# Crystals of space group P-6m2: picking a crystal with the desired maximum zone-centre phonon frequency without LO shift

The task is to find, among 13 crystals of space group P-6m2, one whose maximum zone-centre phonon frequency without LO shift is 306 cm⁻¹ within 20 cm⁻¹. The maximum zone-centre phonon frequency without LO shift comes from PBE calculations in Quantum ESPRESSO, run for one candidate at a time.

Earlier calculations already provide the bulk modulus of all candidates:

```
candidate,bulk modulus (GPa)
KPb2PCl2,30.3
ZrMoN2,276.4
YAlN2,143.4
V2SiS2N2,184.6
ScGaIn2O6,155.6
Rb3BrCl2,13.2
Ti2BrN,125.8
Sr2AgAuBi2,37.5
Y2Te2Se,44.7
Sc2TaNbN4,264.0
Nb2MoCN2,309.9
ZrHfN2,254.1
Y2Te2S,47.7
```

For crystals of space group P-6m2, earlier results link a higher bulk modulus to a higher maximum zone-centre phonon frequency without LO shift in most cases. This is used to pick the next candidate. I started with ScGaIn2O6 and got a maximum zone-centre phonon frequency without LO shift of 620 cm⁻¹. To bring the value down, the next candidate has a lower bulk modulus: Rb3BrCl2 (13.2 GPa). The result is 149 cm⁻¹. The straight line through the two most recent results crosses the target at a bulk modulus of about 60.7 GPa. Y2Te2S, at 47.7 GPa, is the closest candidate left and gives 319 cm⁻¹. The value is acceptably close to 306 cm⁻¹, which makes this crystal the answer.